The task is to find, among 11 crystals that contain zinc, one with a Debye temperature of 322 K, to within 7 K. Each candidate is calculated separately with PET-MAD-S 1.6 in UPET 0.3.1. Values of the mean nearest-neighbour distance for all candidates, known from earlier calculations, are given here.

```
candidate      structure  mean nearest-neighbour distance (Å)
Zn5Te3Se2            R3m                                 2.54
MgZn3Te2Se2         P3m1                                 2.55
MgZnCd2Te4         P-4m2                                 2.76
ZnAlInS4             R3m                                 2.39
Zn3CdTeSeS2           Cm                                 2.43
MgZnTeSe            Pmm2                                 2.56
Cs2MgZnF6          Fm-3m                                 2.27
Zn3As2P4           P-43m                                 2.43
CsLaZnTe3           Cmcm                                 2.97
ZnCdTe2            P-4m2                                 2.70
ZnO          zinc blende                                 1.97
```

Earlier data on crystals that contain zinc show a tendency that helps here. Those with a larger mean nearest-neighbour distance mostly have a lower Debye temperature, and the next candidate is chosen accordingly.

1. First calculated is Zn3CdTeSeS2, and the result is 252 K.
2. Since the result lies below the target, we turn to a crystal with a smaller mean nearest-neighbour distance. This is ZnAlInS4, at 2.39 Å, and it gives 310 K.
3. That is too low, so the next candidate has a smaller mean nearest-neighbour distance: Cs2MgZnF6, with 2.27 Å. It gives 352 K.

After three runs, the search ends without a match. The results so far and the rule that guided the search place the wanted crystal at a mean nearest-neighbour distance between 2.27 Å and 2.39 Å, yet none of the untried candidates falls in that range. The closest result was that of ZnAlInS4, at 310 K.